# Search over strain along [010] under uniaxial stress for a chosen volume per atom of ZnHgS2 (Cm)

Stillinger-Weber calculations in LAMMPS 22 Jul 2025 are used to find the strain along [010] under uniaxial stress at which ZnHgS2 (Cm) has a volume per atom of 22.50 Å³, to within 0.02 Å³. The available settings are -3, -1.5, 0, +1.5 and +3 %, and no runs can be made at other values.

At −3 % the calculation gives 22.18 Å³.

So far the result is too low. Because stretching a crystal usually gives it more volume, the search moves to 0 %. The result there is 22.40 Å³.

On a straight line through the last two runs, the target falls at about +1.4 %. The run at +1.5 %, closest to that, gives 22.51 Å³.

This is within the tolerance, so the search ends.